**Using pressure to steer LiNbO3 (R-3c) toward a chosen minimum direct gap**

The aim is to find the pressure at which LiNbO3 (R-3c) has a minimum direct gap of 2.776 eV, to within 0.005 eV. The runs use PBE+rVV10L in VASP. All structures used here come from a prior relaxation with PBEsol. The settings available for the runs are 0, 3, 6 and 9 GPa, and no others.

At 0 GPa, the first result is 2.681 eV. The value from the first run, made at the extreme setting, is too low. With only one direction left, we take 3 GPa next. The result is 2.714 eV. A linear estimate based on the last two runs gives 8.6 GPa. Next is 9 GPa, the closest available setting, with a result of 2.774 eV. That result is close enough to the target of 2.776 eV, and we stop after three runs.

The runs described above are summarized below in the order they were performed.

\begin{tabular}{lr}
\hline
pressure (GPa) & minimum direct gap (eV) \\
\hline
0 & 2.681 \\
3 & 2.714 \\
9 & 2.774 \\
\hline
\end{tabular}